A worked example: the longitudinal speed of sound of CaS (rock salt) as a function of the strain along [001] under uniaxial stress

Using PBEsol in Quantum ESPRESSO 7.5, we will search for the strain along [001] under uniaxial stress at which the longitudinal speed of sound of CaS (rock salt) comes to 6.49 km/s, allowing a deviation of 0.01 km/s. Before you choose, check which settings are available. The calculations exist only for -1.2, 0, +1.2 and +2.4 %.

At 0 %, the first run comes out at 6.63 km/s.

That is too high. With only one run, we do not yet know which way to go, so a second run is made at +1.2 %. It gives 6.56 km/s.

A straight line through the last two runs reaches the target at about +2.4 %. The nearest available setting is +2.4 %, which gives 6.49 km/s.

That is within the tolerance of the target, so the search is finished.